The strain along [001] under uniaxial stress at which the bulk modulus of Sc2AlN3 (I4/mmm) equals 210.1 GPa, to within 1.0 GPa, is found by calculations in Quantum ESPRESSO 7.5 with PBEsol. The set of settings for which results can be obtained is limited to 0, +1.5, +3 and +4.5 %.

The search begins at 0 %, where the value is 218.0 GPa. The first run lies at a limit of the range, and its result is too high. Only one direction is left. The run at +1.5 % gives 210.1 GPa. The deviation from the target 210.1 GPa is within the tolerance. The search ends here.